Our question is simple to state: what strain along [100] under uniaxial stress brings the mean nearest-neighbour distance of ZrTiCN (P4/mmm) to 2.1983 Å, to within 0.0007 Å? Calculations with PBEsol in VASP 6.6.1 will tell us. Runs are available at -1.5, 0, +1.5 and +3 % and at no other settings.

Our starting point is -1.5 %, which gives 2.2068 Å. The value from the first run, made at the end of the range, is too high. The remaining settings all lie on one side, so 0 % comes next. It yields 2.2027 Å. From a linear estimate through the last two runs we get about +1.6 %, so we run at the nearest available setting, +1.5 %. It gives 2.1981 Å. That result is close enough to 2.1983 Å, and we can stop.